Search among crystals of space group C2/m that contain copper by shear modulus

Among 11 crystals of space group C2/m that contain copper, a crystal with a shear modulus of 58.8 GPa within 0.9 GPa is sought. The shear modulus is calculated for one candidate at a time, with MEAM in LAMMPS 22 Jul 2025.

The volume per atom of each candidate is known from earlier calculations and is listed below.

```
candidate	volume per atom (Å³)
Co7Cu	11.2
Cu2Pd5	13.7
Ni3Cu4	11.4
Ni2Cu3	11.4
NiCu6	11.7
CoCu2	11.7
Ni2Cu5	11.5
Cu6Pt	12.4
NiCu4	11.6
Co2Cu	11.5
Cu5Pt	12.5
```

A trend is known from earlier results for crystals of space group C2/m that contain copper: a larger volume per atom mostly goes with a lower shear modulus. It is applied here to guide the choice.

Calculation of the first candidate, Cu6Pt, yields 47.8 GPa. With the result too low, NiCu6 is calculated next, as its volume per atom of 11.7 Å³ is smaller. The value obtained is 56.6 GPa. As the last value lies below the target, NiCu4, with a smaller volume per atom of 11.6 Å³, follows. It yields 58.7 GPa. The crystal sought is thereby found, and no further candidates are examined.